The task is to find the biaxial strain in the (001) plane that brings the mean nearest-neighbour distance of HfO2 (P4_2/nmc) to 2.0834 Å. A deviation of up to 0.0010 Å is accepted. We use PBE in VASP 6.6.1. The calculations can be done at -1, 0, +1 and +2 % only.

The first run, at 0 %, gives 2.0635 Å. The value so far is too low. It is known that stretching a crystal usually moves its atoms apart. The next run therefore used +1 % and gave 2.0734 Å.

A linear estimate from the last two runs points to about +2.0 %. We run the closest setting, +2 %, and get 2.0831 Å. This is within the tolerance, and the search ends.